The aim is to find the share of Sb replaced by Bi at which the mean nearest-neighbour distance of GeSb2Te4 (Cm) reaches 3.011 Å, within 0.002 Å. Calculations with rev-vdW-DF2 in VASP answer this. Runs could be carried out at 0, 25, 50, 75 and 100 % and at no other setting.

The search begins at 100 %, which gives 3.034 Å. The first run was made at an extreme setting. Its result was too high. This left only the settings on one side as candidates. The next choice was 50 %, which gave 2.997 Å. Drawing a straight line through the last two points places the target near 69 %. At 75 %, the nearest setting, the result is 3.011 Å. The result meets the target of 3.011 Å within the tolerance. No further run is needed, and the search ends after three runs.